**Matching a required band gap within crystals that contain tellurium**

The search covers 16 crystals that contain tellurium and seeks a band gap of 1.99 eV, within 0.08 eV. The band gap of each candidate is calculated separately with PBE0@PBE in GPAW 26.7.0. Structural relaxation preceded these calculations and was performed with r2SCAN.

The candidates and their known mean atomic mass are listed in the table below.

| candidate | structure | mean atomic mass (u) |
|---|---|---|
| Cd4Te3Se | Amm2 | 113.93 |
| CaTe2 | Pa-3 | 98.43 |
| Pb2TeS | Cm | 143.51 |
| Pb3Te2Se | P-3m1 | 159.30 |
| Mg4TeS3 | Pm | 40.12 |
| Mg2Cd4Te5S | Cm | 97.36 |
| Sn2TeS3 | C2 | 76.87 |
| Mg3Zn3Cd2Te8 | Cmm2 | 94.67 |
| YAgTeS | Pmm2 | 89.11 |
| ZrTeO | half-Heusler | 78.27 |
| ZrSnTeS3 | P2 | 72.29 |
| MgHgTe2 | R3m | 120.02 |
| Pb2TeO5 | C2/m | 77.75 |
| Cd4TeSe3 | P-43m | 101.77 |
| Ge2TeSe | Cm | 87.96 |
| Zn3Cd3Te4Se2 | Pm | 100.14 |

Among crystals that contain tellurium, a higher mean atomic mass mostly goes with a smaller value of band gap, according to earlier results. The search makes use of this.

1. First, MgHgTe2 is calculated, giving a band gap of 1.56 eV.
2. Too low a value calls for a lower mean atomic mass, so Cd4TeSe3 (101.77 u) follows. It gives 1.97 eV.

This is the crystal that was looked for, and the search ends.